### Which of the crystals of three elements reaches the wanted density?

Which of 13 crystals of three elements has a density of 7.518 g/cm³, within 0.100 g/cm³? We calculate the density one candidate at a time with HSE06 in the unnamed plane-wave code. The following table gives the known mean atomic mass for each candidate.

| candidate | structure | mean atomic mass (u) |
|---|---|---|
| Ti2AlMo | P4/mmm | 54.67 |
| Ti6Si2Ge | P-62m | 46.22 |
| TiNbAl2 | P4/mmm | 48.68 |
| AlNi2Ge | P4/mmm | 54.25 |
| CdPbSe2 | P4/mmm | 119.39 |
| Al4RuOs | Pmc2_1 | 66.54 |
| Ti2AlN | P6_3/mmc | 34.18 |
| Hf3VN4 | Pmmm | 80.31 |
| CoNiS2 | R-3m | 45.44 |
| HC2N3 | Cmc2_1 | 11.18 |
| Ti2VSi2 | P4/mbm | 40.57 |
| BaTiO3 | Amm2 | 46.64 |
| Ga4Sb3P | P-43m | 84.39 |

The choice follows a trend from earlier results for crystals of three elements: where the mean atomic mass is higher, the density is mostly higher. For Al4RuOs, the first candidate, we get 8.000 g/cm³. The last value lies above the target, so the next candidate needs a lower mean atomic mass. We choose AlNi2Ge (54.25 u), which gives 7.584 g/cm³. This is the crystal in question, and the search ends after two runs.